LiBO2 (P2_1/c): adjusting pressure to reach a chosen volume per atom

Using PBEsol in VASP, we look for the pressure at which the volume per atom of LiBO2 (P2_1/c) comes to 8.75 Å³, with a tolerance of 0.06 Å³. Our runs are limited to the settings 0, 2, 4 and 6 GPa.

At 0 GPa, our first run yields 9.25 Å³. The current value is too high, and pressure lowers the volume per atom. The next setting is therefore 4 GPa. It returns 8.35 Å³. The last two runs suggest, by a straight line, that the target lies at about 2.2 GPa. We therefore run at 2 GPa, the closest available choice, and get 8.73 Å³. The result falls within the tolerance, so no further run is needed.